### Which of the crystals of space group R-3m that contain tellurium has the wanted Young's modulus

Using PET-OMat-S in UPET, we calculate the Young's modulus of 8 crystals of space group R-3m that contain tellurium one at a time until one lies within 1 GPa of 69 GPa. The following table gives the mean nearest-neighbour distance of the candidates, taken from earlier calculations.

| candidate | mean nearest-neighbour distance (Å) |
|---|---|
| GeBi2Te2Se2 | 2.960 |
| Mn2TeS | 2.602 |
| SnSb2Te2Se2 | 2.974 |
| ZnSnTe2 | 2.987 |
| ScTlTe2 | 3.089 |
| Sc4Te3 | 2.920 |
| InBiTe2 | 3.231 |
| Pb5TeSe4 | 3.132 |

The search is guided by earlier results for crystals of space group R-3m that contain tellurium: where the mean nearest-neighbour distance is larger, the Young's modulus is mostly lower.

For Mn2TeS, the first candidate, the calculation gives 83 GPa.

We need a lower value and therefore a larger mean nearest-neighbour distance. The next candidate, Sc4Te3 (2.920 Å), yields 69 GPa.

The result matches the target of 69 GPa, so this is the crystal sought. The search ends after two runs.